# Finding the biaxial strain in the (001) plane that sets the density of GaSb (zinc blende)

Which biaxial strain in the (001) plane brings the density of GaSb (zinc blende) to 5.480 g/cm³ within 0.010 g/cm³? Runs with PBEsol in GPAW answer this. The search is limited to 0, +1.5, +3 and +4.5 %. Runs at other settings are not possible.

First run: 0 %, giving 5.572 g/cm³.

Because stretching a crystal usually lowers its density, a result that is too high calls for a move toward +1.5 %. That run gives 5.483 g/cm³.

That is close enough to 5.480 g/cm³. The search stops after two runs.